## Search over biaxial strain in the (0001) plane for a target minimum direct gap of PtSnS4 (P-3m1)

The aim was to find the biaxial strain in the (0001) plane at which the minimum direct gap of PtSnS4 (P-3m1) reached 1.713 eV, within 0.010 eV. Each run was an mBJ calculation in VASP. The crystal structures had been relaxed with PBE+D3(BJ) before these calculations. No runs were possible at settings other than 0, +0.75, +1.5 and +2.25 %.

At 0 %, the first result was 1.796 eV. The value from the first run, made at the edge of the available settings, was too high. This left settings on one side only. +1.5 % came next and gave 1.641 eV. The straight line through the two latest points met the target at about +0.80 %. At +0.75 %, the nearest available setting, the result was 1.718 eV. The result matched the target of 1.713 eV within the tolerance, and no further runs were made.